Which of 12 crystals that contain copper has a density of 4.539 g/cm³, within 0.200 g/cm³? We calculate the density with HSEsol in the unnamed code, one candidate at a time. Before starting, it helps to list what we already know: the mean atomic mass of every candidate.

| candidate | structure | mean atomic mass (u) |
|---|---|---|
| Cu3Ir | P6_3/mmc | 96 |
| Al3NiCuPt | P4mm | 66 |
| Zn2Ni5Cu | I4/mmm | 61 |
| GaCuS2 | I-42d | 49 |
| Ti6TaCu4Mo | I4/mmm | 68 |
| Al5Cu | I4/mcm | 33 |
| Cu3P | ReO3 type | 55 |
| Ti3TaCu2 | P4/mmm | 75 |
| Al3NiCuRh | Amm2 | 51 |
| Cu3Ge | P6_3/mmc | 66 |
| Ti3Cu2Mo | P4/mmm | 61 |
| Ti3Co2Cu | P4/mmm | 54 |

When we look at earlier results for crystals that contain copper, a higher mean atomic mass tends to go with a higher density. That gives us a sensible way to choose.

We start with Cu3Ge. The calculation gives 8.901 g/cm³.

The result is above the target. Following the rule of thumb, we move to a lower mean atomic mass and choose Al5Cu (33 u), which gives 3.413 g/cm³.

The result is below the target. Following the rule of thumb, we move to a higher mean atomic mass and choose GaCuS2 (49 u), which gives 4.474 g/cm³.

This lies within the tolerance, so the search ends with this crystal.